Runs with rev-vdW-DF2 in VASP were used to locate the pressure at which the volume per atom of B2PN (P-6m2) equals 12.09 Å³ to within 0.08 Å³. The set of possible settings is fixed: 0, 1.5, 3, 4.5 and 6 GPa.

The first run is at 4.5 GPa and gives 11.75 Å³.
So far the value is too low. The next setting follows from the fact that pressure lowers the volume per atom, which points to 3 GPa. Its result is 12.09 Å³.
That meets the target within the tolerance, and the search ends there.